### Matching a chosen Young's modulus within a set of crystals that contain phosphorus

Goal of this workflow: among 12 crystals that contain phosphorus, find one whose Young's modulus is within 3.0 GPa of 91.4 GPa. The candidates are calculated one at a time in the unnamed code at the PBEsol level.

Earlier calculations give the volume per atom of all candidates, collected in the following table.

| candidate | structure | volume per atom (Å³) |
|---|---|---|
| In4AsP3 | P3m1 | 26.04 |
| ZnSnAsP | R3m | 23.55 |
| AlB2AsP2 | P3m1 | 14.50 |
| In5As2P3 | Imm2 | 26.46 |
| MgSnAsP | R3m | 26.22 |
| Ga6PN5 | Cm | 13.04 |
| AlGaInP3 | P6_3mc | 21.92 |
| BPO4 | I-4 | 10.65 |
| GaSb3P4 | Cm | 21.29 |
| Al3Ga2InP6 | P3m1 | 21.12 |
| Cd2Ge2AsP3 | C2 | 22.78 |
| Mg2Si2AsP3 | C2 | 21.31 |

Earlier results for crystals that contain phosphorus show that those with a larger volume per atom mostly have a lower Young's modulus. This guides which candidate to try next. For Ga6PN5, the first candidate, we get 198.1 GPa. The result is above the target. Next is In5As2P3, whose volume per atom is larger at 26.46 Å³, and it comes out at 77.3 GPa. A linear estimate from the last two results points to a volume per atom of roughly 24.89 Å³. We take In4AsP3, at 26.04 Å³ the nearest one left, and obtain 78.2 GPa. That is too low, so we move to a crystal with a smaller volume per atom: ZnSnAsP, at 23.55 Å³. It gives 82.8 GPa. The result is below the target. Next is Cd2Ge2AsP3, whose volume per atom is smaller at 22.78 Å³, and it comes out at 89.7 GPa. Since the value is within the tolerance, this is the crystal the search was meant to find.